### Setting share of As replaced by P to reach a chosen electronic permittivity in AlAs (zinc blende)

The aim is to find the share of As replaced by P at which AlAs (zinc blende) attains an electronic permittivity of 9.6 (tolerance 0.1). Calculations with PBE in Quantum ESPRESSO are used to answer this. Calculations are available only at the following settings: 0, 25, 75 and 100 %.

The first run, at 75 %, gives 8.5. The value falls short of the target, and one run alone does not indicate the direction of change. A second run at 25 % yields 9.2.

Moving further in the same direction, the next run is made at 0 %, with the result 9.6. The value is sufficiently close to the target of 9.6, and the search is complete after three runs.

The table below lists all runs described above, in the order in which they were carried out.

\begin{tabular}{lr}
\hline
share replaced (\%) & electronic relative permittivity \\
\hline
75 & 8.5 \\
25 & 9.2 \\
0 & 9.6 \\
\hline
\end{tabular}